At which share of Cu replaced by Mn does Cu2AgPt (Pmm2) have a lattice parameter a of 2.785 Å, within 0.001 Å? To find out, we run r2SCAN calculations in VASP at several settings. Here the available settings are 0, 6.25, 12.5 and 25 %, and results exist for no others.

The first run, at 12.5 %, gives 2.771 Å. Since the result is too low and a single point gives no direction, a second run at 0 % is needed. It yields 2.766 Å. That step went the wrong way, so the next run is at 25 %, in the opposite direction, and gives 2.784 Å. Since this lies within the tolerance of the target value, we stop here, having made three runs in total.